**Search for a given shear modulus among crystals that contain tin**

The question was which of 11 crystals that contain tin had a shear modulus of 44.0 GPa, within 3.0 GPa. The shear modulus was calculated for one candidate at a time with LDA in CP2K. Values of formation energy from earlier calculations were available for all candidates and are given below.

| candidate | structure | formation energy (eV/atom) |
|---|---|---|
| GeSn2Se6 | P-31m | -0.25 |
| Sn3Se4S2 | Cm | -0.37 |
| GeSn5C6 | P31m | 0.77 |
| TiSnS4 | Imma | -0.93 |
| Si4GeSn | I-4m2 | 0.08 |
| CdSnTeSe | Pm | -0.32 |
| Ni3Sn2Bi2 | Cm | -0.01 |
| Sn4TeSe2S | Pmmm | -0.36 |
| GeSnTeSe | R3m | -0.22 |
| SnC | wurtzite | 0.83 |
| GeSn2Te2Se2 | C2/m | -0.18 |

Among crystals that contain tin, a higher formation energy had mostly gone with a higher shear modulus in earlier results. The choice was guided by this.

For the first candidate, Si4GeSn, the result was 55.4 GPa. The value lay above the target, so Ni3Sn2Bi2, with a lower formation energy (-0.01 eV/atom), followed. It gave 42.4 GPa. This was the crystal sought, and the search ended after two runs.